So for Cd2SeS (P3m1), we're looking for the biaxial strain in the (11-20) plane where the density comes out at 5.103 g/cm³, within 0.007 g/cm³. The runs are MACE-MPA-0+D3(BJ), done in MACE. Runs are possible at 0, +0.75, +1.5 and +2.25 %. That's the full list.

Let's begin at +1.5 %. We get 5.085 g/cm³. Right now we are too low. Here is the physics: stretching a crystal usually lowers its density. That points to +0.75 %. The result is 5.118 g/cm³. Between +0.75 % and +1.5 % there is nothing else to try. The target 5.103 g/cm³ lies between them, yet both results miss the tolerance. We report +0.75 %, with 5.118 g/cm³, as the closest. A straight line between the two suggests +1.09 %.